### InN (wurtzite): adjusting the strain along [0001] under uniaxial stress to obtain a set density

Using PBE in VASP, we searched for the strain along [0001] under uniaxial stress at which the density of InN (wurtzite) came to 6.55 g/cm³, within 0.01 g/cm³. For this question, the available settings were -1.5, 0, +1.5 and +3 %, and each run used one of these values.

I started at 0 %, which gave 6.65 g/cm³.

At this point the value was too high. From physics, stretching a crystal usually lowers its density. Following this, +3 % was run next and gave 6.55 g/cm³. The result was within the tolerance, and the search ended here after two runs.